At which biaxial strain in the (001) plane does the Fermi velocity of NbGe2 (I4/mmm) come to 6.795 ×10⁵ m/s, within 0.020 ×10⁵ m/s? Calculations with PBEsol, run in SIESTA, are used to settle this. A prior relaxation with r2SCAN provided the crystal structures on which these calculations are based. The available settings are -1.5, -0.75, 0, +0.75 and +1.5 %, and runs at any other setting are not possible.

A first calculation at 0 % yields 6.844 ×10⁵ m/s. The value lies above the target. Since one run alone does not reveal the direction, a second run is made at −0.75 %, which gives 6.915 ×10⁵ m/s. From the last two points, a linear estimate places the target at roughly +0.52 %. The run at +0.75 %, the closest setting on offer, returns 6.768 ×10⁵ m/s. The search ends without a setting that satisfies the tolerance. Its best result comes from +0.75 %, at 6.768 ×10⁵ m/s. Since the target of 6.795 ×10⁵ m/s falls between the values for the adjacent settings 0 % and +0.75 %, a linear estimate between them puts the matching setting near +0.48 %.